The aim is to find the biaxial strain in the (111) plane at which the density of BaCaTi2O6 (Fm-3m) comes to 5.009 g/cm³, within 0.010 g/cm³. Calculations with SevenNet-0 in SevenNet are used for this. Runs may be made at -1.5, -0.75, 0, +0.75 and +1.5 %. No other settings are possible.

The initial run at 0 % gives a value of 4.917 g/cm³. The value obtained is too low. Physically, stretching a crystal usually lowers its density. The search accordingly proceeds to −0.75 %, with a result of 4.966 g/cm³. From a straight line through the last two points, about −1.41 % is expected to meet the target. The nearest setting is −1.5 %, and it gives 5.016 g/cm³. This is within the tolerance, and the search ends here.